### Matching a target effective hole mass within a set of crystals that contain scandium

Our target is an effective hole mass of 2.157 mₑ, within 0.070 mₑ, among 12 crystals that contain scandium. Candidates are calculated one at a time with PBE in Quantum ESPRESSO. All structures were taken from an earlier relaxation with PBEsol. The band gap of each candidate is known from earlier calculations and is listed below.

| candidate | structure | band gap (eV) |
|---|---|---|
| Sc3TaO7 | C222_1 | 3.49 |
| YScP2O8 | I-4m2 | 4.37 |
| Y3Sc2InN6 | P2/m | 0.57 |
| LuScO3 | P3m1 | 3.76 |
| YScAl2O6 | I-42m | 3.07 |
| Sc2AlGaInN5 | C2/m | 1.00 |
| YScGaN3 | P3m1 | 0.81 |
| ScAlN2 | Pm | 0.77 |
| Ba2ScNbO6 | Pmm2 | 1.26 |
| Y2ScAlO6 | R3 | 4.78 |
| ScAl2Ga2N5 | R3m | 2.64 |
| Sc3InO6 | R3 | 4.06 |

We are guided by earlier results for crystals that contain scandium, in which a larger band gap mostly came with a larger effective hole mass. First in line is Sc2AlGaInN5. Its effective hole mass is 0.685 mₑ. Since the value is too low, the next candidate should have a larger band gap. We chose Sc3InO6, with 4.06 eV, and found 2.166 mₑ. This is close enough to 2.157 mₑ to satisfy the tolerance, and we take this crystal as the result.